### Selection from crystals of space group R3 by minimum direct gap

To identify which of 11 crystals of space group R3 has a minimum direct gap of 6.9 eV, within 0.1 eV, candidates are calculated singly with PBEsol0 in VASP. The calculations used structures previously relaxed with PBEsol.

The candidates and their known mean atomic mass are as follows.

```
candidate  mean atomic mass (u)
Mg2TiSiO6                  22.1
AlIn3O6                    46.7
Zn2GeSnO6                  41.8
KLiNb2O6                   32.8
Y2ScBiO6                   52.8
ScIn3O6                    48.5
ScAlGa2O6                  30.7
ScAl3O6                    22.2
ScGa3O6                    35.0
Mg2ZrTiO6                  28.4
LiNb2AgO6                  39.7
```

The choice of candidates follows a trend seen in earlier results for crystals of space group R3, where a higher mean atomic mass mostly goes with a smaller minimum direct gap.

First, ScGa3O6 is calculated. Its minimum direct gap is 5.9 eV. This is below the target, so the next candidate has a lower mean atomic mass: Mg2ZrTiO6, with a mean atomic mass of 28.4 u. It gives 6.3 eV. Too low. Moving to a lower mean atomic mass, the next candidate is ScAl3O6 (22.2 u), with a result of 7.9 eV. The search ends without a match. From the results so far and the rule that guided the search, the wanted crystal should have a mean atomic mass between 22.2 u and 28.4 u, but none of the untried candidates lies in that interval. The closest result was that of Mg2ZrTiO6, at 6.3 eV.